The aim was to find the thickness of a film with (100) faces at which the minimum direct gap of GeO2 (rutile) reached 2.70 eV, within 0.03 eV. This was determined by calculations with RPBE in VASP 6.6.1. The geometries used here came from an earlier relaxation with LDA. The available settings were limited to 4.4, 6.6, 8.8 and 11 Å, and no runs were made at other values.

Starting at 11 Å, the calculation returned 2.38 eV. The value from the first run was too low, and that run had already used a setting at the limit of the range. This left settings on one side only. The run with 8.8 Å gave 2.50 eV. The result had moved toward the target without reaching it, so 6.6 Å, further in the same direction, was tried next and gave 2.69 eV. This lay within the tolerance, and no further settings were tried.